We look for the biaxial strain in the (001) plane at which TiN (rock salt) has a density of 5.81 g/cm³, within 0.02 g/cm³. All runs use PET-OMAD-S in UPET. The available settings are limited to -4.5, -3, -1.5 and 0 %.

We start at 0 % and obtain 5.54 g/cm³.

It is known that stretching a crystal usually lowers its density. With the value too low, the next setting is -1.5 %, and it gives 5.67 g/cm³.

The last two runs, joined by a straight line, point to about -3.1 %. The nearest setting available is -3 %, which gives 5.81 g/cm³.

That lies within tolerance of the target of 5.81 g/cm³. The search ends after three runs.